This section looks for the thickness of a film with (11-20) faces that brings the electron affinity of HgSe (wurtzite) to 4.084 eV within 0.040 eV. Each run is an LDA calculation in PySCF 2.15.1. Structure relaxation was done beforehand, using PBEsol. Calculations are limited to this set: 4.3, 6.5, 8.7 and 10.9 Å.

Our starting point is 8.7 Å, with a result of 4.750 eV. The value is above the target, but from a single run we cannot tell the direction. A second run at 10.9 Å gives 4.931 eV.

That step went in the wrong direction. Going to the other side, at 4.3 Å, we get 4.065 eV. This is within the tolerance of the target, so the search stops here.